Finding the shear strain between [010] and [100] that gives NbRh (Pmma) its target mean nearest-neighbour distance

This search fixes the shear strain between [010] and [100] for which NbRh (Pmma) reaches a mean nearest-neighbour distance of 2.685 Å, give or take 0.003 Å. Calculations: PBEsol, VASP 6.6.1. The only settings we can calculate are 0, +1.5, +3 and +4.5 %.

The run at 0 % gives 2.720 Å. At the extreme setting tried first, the value is too high, so only one direction is open. The next run takes +1.5 % and returns 2.703 Å. The linear estimate from the last two runs points to +3.1 %. We run at +3 %, the closest setting we have, and get 2.686 Å. This meets the target of 2.685 Å, so no further runs are needed.